## Crystals that contain ruthenium and their densities of states near the Fermi level: finding the one we needed

Among 11 crystals that contain ruthenium, we looked for a crystal whose density of states near the Fermi level came to 0.30 states/eV per atom, to within 0.02 states/eV per atom, running LAK in VASP 6.6.1 for one candidate at a time. Before any of this, the crystal structures had been relaxed with PBEsol. For every candidate the mean atomic mass was on hand from the start, listed in the table below.

```
candidate,structure,mean atomic mass (u)
Cu3Ru,P4/mmm,72.9
SrRuO3,cubic perovskite,47.3
Pd2Ru2Si3Ge,Pm,71.5
AgRu,Cmmm,104.5
RuSiS4,Cmmm,42.9
TiNiIrRu,P4mm,100.0
CoRuSi4,R-3m,45.4
La2AlRuO6,Fm-3m,50.2
Ta2CuRu,P4mm,131.6
RuSn2,I4/mcm,112.8
NiIrRu,I4mm,117.3
```

Earlier results for crystals that contain ruthenium showed that those with a higher mean atomic mass mostly had a higher density of states near the Fermi level. We used that to guide the choice. The search began with SrRuO3, at 0.23 states/eV per atom. Since the result was below the target, we moved to a higher mean atomic mass and took La2AlRuO6 (50.2 u), which gave 0.31 states/eV per atom. That matched 0.30 states/eV per atom, which made this the crystal we had been after.